Selection among crystals of space group I-42m by Debye temperature

Among 8 crystals of space group I-42m, we seek a crystal whose Debye temperature equals 281 K to within 7 K. Candidates are calculated one after the other with PET-OMat-S, using UPET.

The candidates are listed below with their mean atomic mass, which is known beforehand.

| candidate | mean atomic mass (u) |
|---|---|
| Mg2AlCuSe4 | 56.88 |
| Mg2AlCuS4 | 33.42 |
| BeAl2SiAs4 | 48.84 |
| Mn2GaAgSe4 | 75.42 |
| CaCu2GeSe4 | 69.46 |
| TaCu3Se4 | 85.93 |
| Mg2AlCuTe4 | 81.19 |
| Zn2AlCuSe4 | 67.15 |

Within crystals of space group I-42m, those with a higher mean atomic mass have in earlier results mostly shown a lower Debye temperature. The next candidate is chosen with this in mind.

1. Starting with TaCu3Se4, one obtains 194 K.
2. Being below the target, the result points to a crystal with a lower mean atomic mass. For CaCu2GeSe4, with 69.46 u, the calculation gives 199 K.
3. Since the value is too low, the search moves to a lower mean atomic mass and takes BeAl2SiAs4 (48.84 u), which yields 418 K.
4. A straight line through the two latest results reaches the target at a mean atomic mass near 61.74 u. With 56.88 u, Mg2AlCuSe4 is the nearest remaining candidate and gives 274 K.

This is the crystal that was looked for, and the search stops here.